# How to tune the band gap of SrHfO3 (R-3) through the biaxial strain in the (0001) plane

Here we search for the biaxial strain in the (0001) plane that gives SrHfO3 (R-3) a band gap of 4.491 eV, to within 0.020 eV. The calculations are done with v2-sregTM, using VASP 6.6.1. The crystal structures used here were relaxed beforehand with a different method, r2SCAN. Before we look for an answer, keep in mind that calculations can only be run at a fixed set of settings, namely -1, 0, +1 and +2 %.

The search starts at 0 %, where the result is 4.593 eV. The result is higher than we want, but one run cannot tell us the direction to take. We therefore make a second run at +2 %, which gives 4.355 eV.

The last two runs define a straight line, and that line reaches the target near +0.9 %. The closest setting on offer is +1 %. It gives 4.493 eV. This is within the tolerance, so we stop. In total the search needed three runs.